The question was at which biaxial strain in the (001) plane the minimum direct gap of HfSi2SnO8 (Imm2) reaches 5.661 eV, within 0.007 eV. We answered it with GLLB-SC calculations in GPAW. All calculations started from structures that had been relaxed with r2SCAN. Calculations could be set up at -0.8, 0, +0.8 and +1.6 % and at no other settings.

At 0 %, the first calculation gave 5.606 eV.

The value fell short of the target. To find the direction, we added a run at +1.6 % and obtained 5.526 eV.

A linear estimate from the last two runs gave about -1.10 %. At -0.8 %, the nearest available setting, the result was 5.658 eV.

That result met the target of 5.661 eV, and no further runs were made.